For SiGe5N8 (F-43m), we searched for the biaxial strain in the (111) plane that brings the band gap to 1.304 eV, allowing a deviation of 0.030 eV, using PBEsol as implemented in GPAW. Structural relaxation was carried out separately, with PBE, ahead of these calculations. Runs are available at 0, +1, +2 and +3 % and at no other settings.

Beginning at 0 %, we find 1.814 eV. Because the first run was already at a limit of the range and came out too high, the remaining choices all fall on one side. +2 % was next in line and produced 1.504 eV.

Following a straight line through the two most recent runs, we expect the target around +3.3 %. At +3 %, the nearest available setting, we obtain 1.286 eV. The result falls within the tolerance, so this setting is the one we keep.

The following table brings together each of these runs in the order they were made.

```
strain (%)  band gap (eV)
0                   1.814
2                   1.504
3                   1.286
```